Which biaxial strain in the (001) plane gives Si2N2O (Cmc2_1) the wanted minimum direct gap

This search finds the biaxial strain in the (001) plane that gives Si2N2O (Cmc2_1) a minimum direct gap of 6.27 eV, within 0.03 eV. Each run is an r2SCAN calculation in VASP. All calculations use structures previously relaxed with LDA. Only the settings -3, -2, -1 and 0 % can be computed.

Run one, at 0 %: 5.69 eV. The opening run, at an extreme setting, gave too low a value. That leaves settings on a single side. Next is -1 %, with a result of 5.87 eV. Drawing a straight line through the last two points puts the target near -3.2 %. At -3 %, the nearest available setting, the value is 6.26 eV. The value falls within the tolerance, and no further runs are needed.